Using VASP 6.6.1 with PBE+D3(BJ), we search for the biaxial strain in the (001) plane that brings the minimum direct gap of WMo3Se4S4 (Pm) to 1.03 eV within 0.01 eV. Calculations are available only at -3, -2, -1 and 0 %.

Starting at −1 % gives 1.10 eV. The result lies above the target. To find the direction, we calculate at −2 % and obtain 1.03 eV. This is within tolerance, and the search ends.